# A target volume per atom among crystals of space group I4/mmm

This search looks through 8 crystals of space group I4/mmm for a volume per atom of 13.1 Å³, within 0.2 Å³. I ran revPBE calculations in VASP for one candidate after another. The candidates and their known mean atomic mass are as follows.

```
candidate,mean atomic mass (u)
Pt2Si,139.41
Sc2AlN3,26.49
Ti2Pd,67.38
YSc2GaN4,38.07
Al2CoCu,44.11
Al2CoRu,53.49
NbGe2,79.39
YSc2AlN4,32.73
```

Among crystals of space group I4/mmm, earlier results indicate that a higher mean atomic mass usually comes with a larger volume per atom. This tells me which candidate to try.

I started with YSc2AlN4 and obtained 11.9 Å³. The result is below the target. Next came Al2CoRu, with a higher mean atomic mass of 53.49 u, which gave 12.8 Å³. A straight line through the last two results puts the target at a mean atomic mass of about 60.41 u. Of the remaining candidates, Ti2Pd comes nearest (67.38 u), and it gave 16.5 Å³. I stopped after three runs without finding the crystal. Given the search rule and my results, its mean atomic mass should lie between 53.49 u and 67.38 u, and every untried candidate falls outside that range. The best I reached was 12.8 Å³ for Al2CoRu.